**Biaxial strain in the (001) plane as a control on the mean nearest-neighbour distance of W4Se5S3 (Pm)**

This section traces a search for the biaxial strain in the (001) plane at which the mean nearest-neighbour distance of W4Se5S3 (Pm) equals 2.458 Å, within 0.001 Å, based on r2SCAN+D3(BJ) calculations performed in VASP 6.6.1. No settings other than -1.6, -0.8, 0, +0.8 and +1.6 % were considered in the runs.

We begin at −0.8 %, where the calculation yields 2.453 Å. The current value is too low, and the physics offers a clear guide here: stretching a crystal usually moves its atoms apart. Following this, the search turns to 0 %, where the value is 2.458 Å. With the result now inside the tolerance, the search ends. It required two runs in all.